For NiSi2 (fluorite), the lattice parameter a depends on share of Ni replaced by Ru. The aim is a value of 5.388 Å, within 0.010 Å. The calculations are done with r2SCAN in the unnamed code. The settings at which a calculation may be performed are restricted to 0, 25, 75 and 100 %.

The search begins at 75 %. There the value is 5.565 Å. This is too high. One run does not show which way to go. So the second run is at 25 %. It gives 5.443 Å.

A linear estimate from the last two runs points to about 2 %. The run at 0 % is the nearest possible. Its value is 5.388 Å. The target is 5.388 Å, and this is within the tolerance. We stop here.